## Finding the share of In replaced by Ga that gives InP (zinc blende) a chosen band gap

At what share of In replaced by Ga does the band gap of InP (zinc blende) come to 0.79 eV, give or take 0.06 eV? This search answers the question with LDA calculations run in CP2K. The structures were not relaxed with the method used for these calculations. They come from an earlier relaxation with r2SCAN. Runs are available at 0, 25, 50, 75 and 100 % and at no other settings.

The first run, at 75 %, gives 0.97 eV. Since the result is above the target and one run gives no direction, we add a run at 25 %, which yields 0.52 eV. A straight line through the last two runs reaches the target at about 55 %. The nearest available setting is 50 %, which gives 0.66 eV. We therefore have to stop without a setting that meets the target. The results for 50 % and 75 % bracket the target of 0.79 eV, but both miss the tolerance. 50 % comes closest, giving 0.66 eV. A straight line between the two results crosses the target at about 60 %.